**The pressure needed for a given volume per atom of WSnSe2S2 (P2/m)**

At which pressure does the volume per atom of WSnSe2S2 (P2/m) reach 22.45 Å³, within 0.09 Å³? Calculations with optB88-vdW in SIESTA answer the question. Calculations are available only at 0, 1, 2 and 4 GPa.

At 0 GPa, the first calculation gives 23.03 Å³. So far the value is too high. It is known that pressure lowers the volume per atom, and this points to 2 GPa as the next setting. The calculation there gives 22.03 Å³. Drawing a straight line through the last two results puts the target near 1.2 GPa. The run is made at 1 GPa, the nearest available setting, and gives 22.48 Å³. Since the value is now within the tolerance, no further runs are needed. The search took three runs in all.